The goal is a band gap of 0.67 eV for Si3Ge3N8 (Pm), within 0.10 eV. We vary the share of Si replaced by Sn and calculate each setting with PBEsol in VASP 6.6.1. The workflow accepts only 0, 33.3, 66.7 and 100 % as settings, so the answer has to come from this list.

Starting at 33.3 %, we obtain 2.15 eV.

This is too high, and one run does not show which way to go, so we try 0 % next. It gives 3.25 eV.

Fitting a straight line to the last two runs puts the target near 78 %. We take 66.7 %, the closest setting, which yields 1.42 eV.

The linear estimate from the last two runs points to about 94 %, so we run the nearest setting, 100 %, and get 0.70 eV.

With this result inside the tolerance, the search is complete.

All runs from this page appear in the following table in the order in which they were made.

\begin{tabular}{lr}
\hline
share replaced (\%) & band gap (eV) \\
\hline
33.3 & 2.15 \\
0 & 3.25 \\
66.7 & 1.42 \\
100 & 0.70 \\
\hline
\end{tabular}